### Finding a crystal with a given work function among single layers

Among 10 single layers, which one has a work function of 4.1 eV, within 0.1 eV? Calculations with PBEsol in VASP 6.6.1 check one candidate at a time. The mean nearest-neighbour distance of every candidate is known from earlier calculations. Here they are.

```
candidate    mean nearest-neighbour distance (Å)
AlSb                                       2.790
Zr2Sn2Se5S3                                2.596
Hf2PTe2                                    2.696
ZrSiTe                                     2.763
VSnSe2S2                                   2.430
ZrTiSe2S2                                  2.486
CrNiO4                                     1.879
Ti3Se2S4                                   2.418
Zr2TiWSe8                                  2.572
TaMoTe2Se2                                 2.602
```

Earlier results for single layers show that a larger mean nearest-neighbour distance mostly goes with a smaller work function. We use this to choose.

We begin with TaMoTe2Se2 and get 5.0 eV.

The result is above the target. We pick a crystal with a larger mean nearest-neighbour distance. This is AlSb, at 2.790 Å. It gives 4.2 eV.

So this is the crystal we wanted. It meets 4.1 eV.